### Screening germanium-doped crystals by maximum gap near the Fermi level

The question is which of 14 germanium-doped crystals reaches a maximum gap near the Fermi level of 5.096 eV, within 0.050 eV. I compute the candidates one by one with PBEsol in VASP. The table gives the distance to the site's neighbours of each candidate, taken from earlier calculations.

```
candidate,crystal structure,defect,mean distance to neighbours (Å)
ScInN2,R-3m,"Ge-doped, −2% biaxial strain in the (0001) plane, cell of 28 atoms",2.20
AlAs,wurtzite,"Ge-doped, cell of 36 atoms",2.52
MgAl2S4,Pnma,"Ge-doped, cell of 28 atoms",2.36
AlBiO3,R3c,"Ge-doped, cell of 40 atoms",2.22
Ga5InP6,P3m1,"Ge-doped, cell of 36 atoms",2.40
SiC,wurtzite,"Ge-doped, cell of 36 atoms",2.18
Al2In2SbP3,Pm,"Ge-doped, cell of 32 atoms",2.51
SrZn2P2,P-3m1,"Ge-doped, cell of 30 atoms",2.49
Al2Ga3As2P3,Cm,"Ge-doped, cell of 30 atoms",2.43
ZnSiAsP,Cc,"Ge-doped, cell of 32 atoms",2.38
GaIn2P3,I-4m2,"Ge-doped, −1% biaxial strain in the (001) plane, cell of 30 atoms",2.42
SiO2,P2_12_12_1,"Ge-doped, cell of 24 atoms",1.74
AlInP2,R3m,"Ge-doped, cell of 28 atoms",2.49
MgZnSnO4,Imma,"Ge-doped, cell of 28 atoms",1.80
```

I chose candidates with this in mind: among germanium-doped crystals, earlier results show that the maximum gap near the Fermi level is mostly smaller where the distance to the site's neighbours is larger.

For Ge-doped SiC, the first candidate, I get 1.508 eV.

That is too low, so I take a crystal with a smaller distance to the site's neighbours next: Ge-doped SiO2, with 1.74 Å. It gives 5.097 eV.

It matches the target of 5.096 eV, so the search ends with this crystal.